At what share of Sn replaced by Nb does the mean nearest-neighbour distance of BaSnO3 (cubic perovskite) reach 2.2100 Å, to within 0.0004 Å? This question is addressed here by calculations with PBEsol in VASP 6.6.1. The set of settings at which calculations were possible is limited to 0, 33.3, 66.7 and 100 %.

The search begins at 66.7 %, where the value obtained is 2.2089 Å. The value lies below the target. To establish the direction in which to proceed, a second run is made at 33.3 %, with the result 2.2100 Å. The target is thus reached within the tolerance, and the search ends here.